We looked for a crystal with a change in volume per atom of 0.823 %, within 0.100 %, among 10 point defects in crystals that contain arsenic. Each candidate was calculated in turn with GFN1-xTB in tblite.

Previous calculations supplied the distance to the site's neighbours of all candidates, which are set out in the following table.

| candidate | crystal structure | defect | mean distance to neighbours (Å) |
|---|---|---|---|
| GaIn2As3 | P3m1 | 16.7% Ge | 2.526 |
| In6SbAs2P3 | P3m1 | Te-doped, cell of 36 atoms | 2.849 |
| Al2AsP | Cm | Cd-doped, −3.6% biaxial strain in the (11-20) plane, cell of 36 atoms | 2.623 |
| Al2Ga2SbAs3 | Amm2 | Zn-doped, cell of 48 atoms | 2.591 |
| AlGa5As6 | P3m1 | Pb-doped, cell of 36 atoms | 2.783 |
| B3AsN2 | Cm | Be-doped, cell of 36 atoms | 1.617 |
| Ga2InAsP2 | I-4m2 | Te-doped, cell of 30 atoms | 2.699 |
| AlGa3As2P2 | Pm | 8.33% Si, +1.6% biaxial strain in the (001) plane | 2.316 |
| AlIn2AsP2 | I-4m2 | S-doped, cell of 30 atoms | 2.608 |
| Al2Ga3As5 | Imm2 | Si-doped, cell of 30 atoms | 2.366 |

Earlier results for point defects in crystals that contain arsenic had shown that those with a larger distance to the site's neighbours mostly had a larger change in volume per atom, and this guided the choice.

The first candidate was GaIn2As3 with 16.7% Ge, whose change in volume per atom came out at 1.025 %. This was too high, so a crystal with a smaller distance to the site's neighbours was taken next: AlGa3As2P2 with 8.33% Si, whose distance to the site's neighbours was 2.316 Å. It gave 0.009 %. Since the result was too low, the search moved to Si-doped Al2Ga3As5, a crystal with a larger distance to the site's neighbours of 2.366 Å. Its value was 0.824 %. It was thus the crystal that had been looked for, with a result matching the target of 0.823 %.